### Selecting from hafnium-doped crystals by substitution energy

Among 13 hafnium-doped crystals, one with a substitution energy of −6.6 eV (tolerance 0.2 eV) is sought. Each candidate is calculated separately, r2SCAN in VASP 6.6.1. Earlier calculations give the distance to the site's neighbours of each candidate:

| candidate | crystal structure | defect | mean distance to neighbours (Å) |
|---|---|---|---|
| TaNb2Ru2W | P4mm | Hf-doped, cell of 24 atoms | 2.7987 |
| TaNbMo2P4 | Amm2 | Hf-doped, cell of 24 atoms | 2.5548 |
| Ti7Nb3Si6 | P-62m | Hf-doped, cell of 32 atoms | 3.0468 |
| NiO | R-3m | Hf-doped, cell of 28 atoms | 2.0859 |
| Zr2CN | R-3m | Hf-doped, cell of 28 atoms | 2.2983 |
| ScAl | CsCl type | Hf-doped, cell of 32 atoms | 2.9101 |
| TiAl3 | I4/mmm | Hf-doped, cell of 36 atoms | 2.8529 |
| ZrB2 | P6/mmm | Hf-doped, cell of 24 atoms | 2.5348 |
| Ba5Ga5Sn | P-6m2 | Hf-doped, cell of 33 atoms | 3.3580 |
| TiC | rock salt | Hf-doped, cell of 32 atoms | 2.2228 |
| LiBiO3 | R3c | Hf-doped, cell of 40 atoms | 2.0772 |
| TiNbAl2Ru4 | R-3m | Hf-doped, cell of 32 atoms | 2.6796 |
| CdAs2 | I4_122 | Hf-doped, cell of 24 atoms | 2.6441 |

Earlier results for hafnium-doped crystals show that those with a larger distance to the site's neighbours mostly have a higher substitution energy. This guides the choice of the next candidate.

Run 1, Hf-doped ScAl: 0.5 eV.

Too high, so a crystal with a smaller distance to the site's neighbours is next: Hf-doped LiBiO3 (distance to the site's neighbours 2.0772 Å). It gives −6.7 eV.

The result is close enough to −6.6 eV, and the search ends with this crystal.